# Crystals that contain gallium: identification of a crystal with a target formation energy

To identify a crystal with a formation energy of -0.424 eV/atom (tolerance 0.040 eV/atom) among 12 crystals that contain gallium, candidates were calculated sequentially with PBE in CP2K 2026.2. Values of volume per atom for each candidate, from earlier calculations, are listed below.

```
candidate       structure  volume per atom (Å³)
Al2GaN3                Cm                11.040
Al2GaN3             I-4m2                11.038
Ga2Ag              P4/mmm                18.993
ScGaN2           I4_1/amd                10.812
GaPt3          Cu3Au type                15.324
MgGaInO4              R3m                12.299
Ga2AsP                 Cm                22.463
ScGaN2               C2/m                10.762
AlGaSbAs             P3m1                27.148
ScAl2Ga3N6           P3m1                11.930
Al2GaIn2SbAs4          Cm                27.360
Li18Ga5Si3           P3m1                15.872
```

Earlier results for crystals that contain gallium show that those with a larger volume per atom mostly have a higher formation energy. This guides the choice of candidates.

The search starts with Ga2Ag, which gives -0.007 eV/atom.

The result exceeds the target. The next candidate has a smaller volume per atom: GaPt3 (15.324 Å³), which gives -0.433 eV/atom.

With -0.433 eV/atom, GaPt3 meets the target. No further candidates are calculated.